# Search over share of Hf replaced by Sn for a target density in HfO2 (P4_2/nmc)

The question addressed here is what share of Hf replaced by Sn gives HfO2 (P4_2/nmc) a density of 8.8 g/cm³, within 0.2 g/cm³. It is answered by a sequence of optB86b-vdW calculations in VASP 6.6.1. Calculations are available only at the following settings: 0, 25, 50, 75 and 100 %.

The search begins at 0 %, where the result is 10.6 g/cm³.

At the extreme setting used first, the value was too high. This leaves only the settings on one side to be tried. The run at 25 % gives 9.7 g/cm³.

From the last two runs, a linear estimate puts the target at about 50 %. Of the settings available, 50 % lies closest, and there the result is 8.8 g/cm³.

This is close enough to the target of 8.8 g/cm³ to satisfy the tolerance. The search therefore ends, having required three runs.